Share of N replaced by As required for a target transverse speed of sound of GaN (wurtzite)

The share of N replaced by As is sought at which GaN (wurtzite) has a transverse speed of sound of 3.8 km/s within 0.1 km/s. Each run is a PET-MAD-S 1.6 calculation in UPET 0.3.1. The accessible settings are limited to 0, 16.7, 66.7, 83.3 and 100 %.

At 0 %, the first result is 4.2 km/s. Since the first run, at an extreme setting, came out too high, only the settings on one side remain. Setting 66.7 % follows and gives 3.1 km/s. A straight line through the last two runs reaches the target at about 24 %. The nearest available setting, 16.7 %, gives 3.8 km/s. The result is within the tolerance, so the search stops here, after three runs.

The runs above are tabulated in the order made.

```
share replaced (%)  transverse speed of sound (km/s)
0                                                4.2
66.7                                             3.1
16.7                                             3.8
```